## Finding the biaxial strain in the (100) plane that gives NbWSe4 (C2/m) a target density

At what biaxial strain in the (100) plane does NbWSe4 (C2/m) reach a density of 8.167 g/cm³, to within 0.020 g/cm³? Calculations with PBE+D3(BJ) in VASP can settle this. You can't pick an arbitrary value here. Runs are possible only at -1, 0, +1 and +2 %.

The first run, at +2 %, gives 7.770 g/cm³. At this point the result is too low. The physics helps here: stretching a crystal usually lowers its density. So +1 % is the sensible next step, and it returns 7.899 g/cm³.

A linear estimate from the last two runs says about -1.1 %. So the next run is at -1 %, the nearest available, giving 8.166 g/cm³. That meets the target within the tolerance, and the search ends here.